# Selecting a crystal with a prescribed mean nearest-neighbour distance from crystals that contain oxygen

Among 8 crystals that contain oxygen, the aim is to find one whose mean nearest-neighbour distance equals 1.86 Å to within 0.01 Å. Candidates are calculated one after another with MACE-MPA-0 in MACE 0.3.16. The mean atomic mass of each candidate is already known and is listed below.

```
candidate           mean atomic mass (u)
Zr4Al2CO (P-31m)                      56
LaLu2AlO6 (Pmn2_1)                    61
CaRu2PbO6 (Imm2)                      55
Li2GaRhO4 (P-3m1)                     31
Ba2TaBiO6 (C2/m)                      76
SnSiO4 (P-6m2)                        35
GaPb2SbO6 (P4/mmm)                    70
HfSiO4 (P-4m2)                        45
```

Among crystals that contain oxygen, a higher mean atomic mass mostly goes with a larger mean nearest-neighbour distance, according to earlier results. The search makes use of this.

1. The first candidate is LaLu2AlO6, with a mean nearest-neighbour distance of 1.99 Å.
2. Because the result is too high, CaRu2PbO6 is calculated next. Its mean atomic mass of 55 u is lower, and it yields 2.10 Å.
3. The value for CaRu2PbO6 departs from the expected trend and moves away from the target. This shows that the mean atomic mass is not the sole influence. The search continues. Because the result is too high, SnSiO4 is calculated next. Its mean atomic mass of 35 u is lower, and it yields 1.70 Å.
4. The last two results, joined by a straight line, point to a mean atomic mass of about 43 u. HfSiO4, with 45 u, is the closest remaining candidate and gives 1.86 Å.

This is the crystal that was looked for, and the search ends.